Finding a crystal with a wanted linear thermal expansion coefficient at 300 K among crystals of space group P-3m1

Which of 12 crystals of space group P-3m1 has a linear thermal expansion coefficient at 300 K of 8.5 ×10⁻⁶/K, within 0.5 ×10⁻⁶/K? We calculate the linear thermal expansion coefficient at 300 K for one candidate at a time with PET-OMAD-S in UPET 0.3.1.

The bulk modulus of every candidate is known from earlier calculations. The table lists them.

```
candidate  bulk modulus (GPa)
AlIn2N3                188.38
BaMg2P2                 53.53
SrMg2Sb2                38.37
SrZn2N2                120.34
SrZn2As2                57.59
Sc2AlN3                221.28
YAl2Si2                 80.50
KAu3Se2                 15.01
La2S3                   55.45
Ca3Tl2Cd                35.31
ZnBe2Cu3               134.67
SrCd2P2                 60.86
```

For crystals of space group P-3m1, earlier results show that a higher bulk modulus mostly goes with a smaller linear thermal expansion coefficient at 300 K. This guides the choice. SrCd2P2 is tried first. Its linear thermal expansion coefficient at 300 K is 12.6 ×10⁻⁶/K. This lies above the target. We move to a higher bulk modulus and pick YAl2Si2 (80.50 GPa). It gives 8.5 ×10⁻⁶/K. The target was 8.5 ×10⁻⁶/K, and this crystal meets it. We stop after two runs.